# Finding the biaxial strain in the (001) plane that gives HfTiSi2 (Pmc2_1) a set strain normal to the plane

The biaxial strain in the (001) plane is sought at which the strain normal to the plane of HfTiSi2 (Pmc2_1) comes to -1.221 % (tolerance 0.100 %). Method: PBE in VASP. Runs can be made at -1.5, -0.75, +0.75 and +1.5 % only.

At -0.75 %: 0.667 %. Because a crystal that is stretched in a plane usually gets thinner across it, a value that is too high calls for +0.75 %. Result: -0.638 %. The last two runs, joined by a straight line, point to about +1.42 %. At +1.5 %, the closest available, the result is -1.259 %. +1.5 % meets the target with -1.259 %. Total: three runs.